# The mean nearest-neighbour distance of Sr2TaFeO6 (P4/mmm) as a function of strain along [100] under uniaxial stress, with a search for a target value

I look for the strain along [100] under uniaxial stress at which the mean nearest-neighbour distance of Sr2TaFeO6 (P4/mmm) comes to 2.1287 Å, within 0.0002 Å, using SevenNet-0 in SevenNet 0.13.0. Only the settings -1.6, -0.8, 0, +0.8 and +1.6 % can be calculated here.

At 0 %, the first result is 2.1277 Å. The last result was too low. Since stretching a crystal usually moves its atoms apart, the target lies toward +0.8 %, and that run gave 2.1281 Å.

A linear estimate from the last two runs puts the target near +2.00 %, so I run at +1.6 %, the closest available setting. It gives 2.1286 Å. That is close enough to the target of 2.1287 Å, and the search ends here.

All runs mentioned so far are summarized below, in the order they were done.

```
strain (%)	mean nearest-neighbour distance (Å)
0	2.1277
0.8	2.1281
1.6	2.1286
```